## Search for a given electron affinity in films with (100) faces that contain phosphorus

The search covers 8 films with (100) faces that contain phosphorus for an electron affinity of 4.748 eV, within 0.040 eV. Each candidate is run separately with LDA in CP2K 2026.2. All crystal structures had been relaxed with another method, PBE, before these runs. Earlier calculations give the band gap of each candidate:

```
candidate	crystal structure	film	band gap (eV)
GaInAsP(100)	Pmn2_1	4.1 Å	1.7
AlGa2P3(100)	Imm2	11.7 Å	1.1
Ga2In3As4P(100)	Imm2	4.2 Å	1.1
In5AsP4(100)	I-4m2	6.4 Å	0.5
Al2AsP(100)	P-4m2	17.9 Å	1.0
Al2Ga3P5(100)	I-4m2	3.9 Å	2.0
Al3Ga2As2P3(100)	Imm2	4.0 Å	2.0
Ga5AsP4(100)	Imm2	5.9 Å	0.4
```

For films with (100) faces that contain phosphorus, earlier results suggest that the electron affinity is mostly smaller where the band gap is larger, so the choice follows the band gap.

The search starts with Al3Ga2As2P3(100), which gives 3.829 eV. To go up, the next choice is Al2AsP(100), whose band gap of 1.0 eV is smaller. It gives 4.559 eV. Since the result falls short of the target, the next candidate is chosen with a smaller band gap. This is In5AsP4(100), with a band gap of 0.5 eV, and its calculation yields 4.740 eV. This is the crystal that was wanted, and the search ends.